## Selecting from single layers by electron affinity

We have 9 single layers and want one with an electron affinity of 4.31 eV, give or take 0.06 eV. The electron affinity is obtained from HSEsol calculations in VASP, for one candidate after another. The crystal structures had been relaxed beforehand with a different method, r2SCAN+D3(BJ).

The following table collects the band gap of the candidates, as found in earlier calculations.

```
candidate	band gap (eV)
WS2	2.308
Bi2Te2S	1.394
Bi2Te2Se	1.309
Sb2S3	1.157
InSbS	2.439
PbI2	3.224
As	2.292
HfSnS4	1.107
CdBr2	4.471
```

The choice is guided by what earlier results show for single layers, namely that a larger band gap mostly comes with a smaller electron affinity. Our first choice is As. Its electron affinity is 3.65 eV. Since this falls short, we choose a candidate with a smaller band gap, namely Bi2Te2Se (1.309 eV). Its result is 4.58 eV. A linear estimate based on the last two results suggests a band gap of about 1.594 eV. We therefore calculate Bi2Te2S, whose band gap of 1.394 eV is the nearest remaining, and find 4.53 eV. There is no match, then. According to both the search rule and the results in hand, the crystal we want ought to have a band gap somewhere between 1.394 eV and 2.292 eV. None of the untried candidates lies between those values. Of everything computed, Bi2Te2S came closest, at 4.53 eV.